Matching a wanted Young's modulus with one of the crystals that contain aluminium

Which of 9 crystals that contain aluminium has a Young's modulus of 80 GPa, within 6 GPa? We calculate the Young's modulus for one candidate at a time, with PBEsol in the unnamed plane-wave code. We start from the volume per atom values of the candidates, which come from earlier calculations:

\begin{tabular}{lrr}
\hline
candidate & structure & volume per atom (Å³) \\
\hline
AlAgRhRu & F-43m & 14.224 \\
AlInO3 & R-3c & 9.950 \\
CaMgAlAgS4 & I-4 & 23.274 \\
Al3As2P & Cmc2\_1 & 21.999 \\
AlFe2Mo & Heusler & 12.076 \\
MnAlNiAu & Pmmm & 13.345 \\
Mn6AlCuC2 & P4/mmm & 10.705 \\
Al2In2SbAs3 & Pm & 26.750 \\
Mn2AlAgO4 & I-42m & 12.664 \\
\hline
\end{tabular}

Among crystals that contain aluminium, a larger volume per atom mostly goes with a lower Young's modulus, according to earlier results. This helps us choose. The calculation for Mn6AlCuC2, the first candidate, gives 289 GPa. Since the value is too high, the next candidate has a larger volume per atom: Al2In2SbAs3 with 26.750 Å³, giving 77 GPa. So this is the crystal we wanted, found after two runs.